# Finding the strain along [110] under uniaxial stress that gives CoNiCu (I4mm) a desired transverse strain

Calculations with PBEsol in the unnamed code are used to determine the strain along [110] under uniaxial stress at which CoNiCu (I4mm) reaches a transverse strain of 0.173 %, allowing a deviation of 0.040 %. Calculations are available only at -1, -0.5, +0.5 and +1 %, so the answer can be given only in terms of these settings.

Starting at +0.5 %, the first run returns -0.186 %. The present value is too low. Given that a crystal that is stretched in one direction usually shrinks across it, the appropriate step is towards -1 %, and the run at that setting returned 0.387 %. From a straight line through the last two results, the target should be reached at about -0.44 %, and the run at the nearest available setting, -0.5 %, yields 0.191 %. No further calculation is required, as this result already lies within the tolerance.